# Finding the biaxial strain in the (001) plane that gives AlIr (CsCl type) the volume per atom we want

We now use the unnamed code and r2SCAN to find out at what biaxial strain in the (001) plane the volume per atom of AlIr (CsCl type) comes to 13.27 Å³, allowing a tolerance of 0.01 Å³. You cannot pick any setting you like, though. A run can be carried out at -1.5, -1, -0.5 and 0 % only.

The first run, at 0 %, gives 13.40 Å³. With the value currently too high, we can use the fact that stretching a crystal usually gives it more volume. This points us to -1 %, which gives 13.30 Å³. A straight line through the last two runs reaches the target at about -1.30 %. The nearest setting available is -1.5 %, which gives 13.27 Å³. This lies within the tolerance, so the search is finished after three runs.